**Dependence of the volume per atom of AlInO3 (R3m) on biaxial strain in the (0001) plane**

Using PBEsol in Quantum ESPRESSO 7.5, we search for the biaxial strain in the (0001) plane at which AlInO3 (R3m) has a volume per atom of 10.82 Å³, to within 0.01 Å³. Calculations are available only at -1.5, -1, -0.5 and 0 %.

At 0 %, the first calculation yields 10.89 Å³. It is known that stretching a crystal usually gives it more volume. As the result was too high, the search moved to -1 % and obtained 10.76 Å³.

Drawing a straight line through the last two results gives about -0.54 % for the target. At -0.5 %, the nearest setting available, the result is 10.82 Å³. The target of 10.82 Å³ is thus met within the tolerance, and the search stops here.